For BN (Fmm2), the strain along [010] under uniaxial stress is sought that gives a band gap of 3.312 eV, with a tolerance of 0.009 eV. All runs use rev-vdW-DF2 in Quantum ESPRESSO 7.5. No setting other than -3, -2, -1 and 0 % can be used in the runs.

The first run is made at 0 % and gives 3.375 eV. The first run used an end setting of the range and its result was too high, so only settings on one side remain. The next is -2 %, which gives 3.257 eV. The last two runs, joined by a straight line, place the target at about -1.1 %. At -1 %, the nearest setting available, the result is 3.317 eV. The result agrees with the target of 3.312 eV to within the tolerance, so the search is complete after three runs.